**Which of the crystals of space group Cm has the refractive index we want?**

Which of 17 crystals of space group Cm has a refractive index of 2.151, within 0.020? I calculate the refractive index with r2SCAN+D3(BJ) in the unnamed code, one candidate at a time. I took crystal structures that had already been relaxed with r2SCAN. Here is the band gap of each candidate, as known from previous calculations.

| candidate | band gap (eV) |
|---|---|
| LuY2ScO6 | 4.50 |
| Mg2Cd2TeS3 | 1.46 |
| NbIn2SbO8 | 2.57 |
| NbAl2SbO8 | 3.76 |
| La4C4SO3 | 2.86 |
| Al2GaInO6 | 3.21 |
| YScO3 | 4.37 |
| ScInO3 | 3.07 |
| InAlN2 | 1.62 |
| La4C4S3O | 2.28 |
| NbGa2SbO8 | 3.27 |
| Sc2NbSbO8 | 3.79 |
| ScAl2InO6 | 4.01 |
| TaNbGa2O8 | 4.16 |
| Mg2Cd2Te3S | 1.66 |
| Mg2Zn3CdO6 | 1.62 |
| La2C2SO | 2.47 |

To pick candidates, I rely on what earlier results show for crystals of space group Cm: those with a larger band gap mostly have a lower refractive index.

I start with InAlN2. The calculation gives 2.359. Too high. The next candidate should have a larger band gap, so I pick La4C4SO3 (2.86 eV), which gives 2.142. It matches the target of 2.151 within the tolerance, so this is the crystal I was looking for.